## Reaching a target minimum direct gap in MgZn2O3 (I-4m2) by adjusting the biaxial strain in the (100) plane

The question here is at which biaxial strain in the (100) plane the minimum direct gap of MgZn2O3 (I-4m2) reaches 1.314 eV, within 0.007 eV. We answer it with PBEsol calculations in VASP. The available settings are limited to -1, 0, +1 and +2 %.

Starting at 0 %, the result is 1.373 eV.
Since the value is too high and one run shows no direction, we add a run at -1 %. It comes out at 1.374 eV.
Since the value moved away from the target, we go the other way to +1 %, which gives 1.310 eV.
This is close enough to the target, and no further runs are needed.
An interpolation between the runs puts exactly 1.314 eV at about +0.94 %.